We want the biaxial strain in the (001) plane that brings the maximum atomic spin moment of BaNi3O4 (Cmmm) to 1.18 μB, allowing 0.01 μB either way. Calculations with r2SCAN in the unnamed code settle this. The workflow supports runs at -4.5, -3, -1.5 and 0 % and at no other settings.

To begin with, we calculate at 0 % and get 1.20 μB. A first run at the outermost setting gave a value that was too high. The only way to go from there is toward the other end, so we tried -3 % next and got 1.16 μB. A linear estimate based on the last two runs gives about -1.5 %. The closest available choice is -1.5 %, which yields 1.18 μB. That is inside the tolerance for a target of 1.18 μB, so we stop after three runs.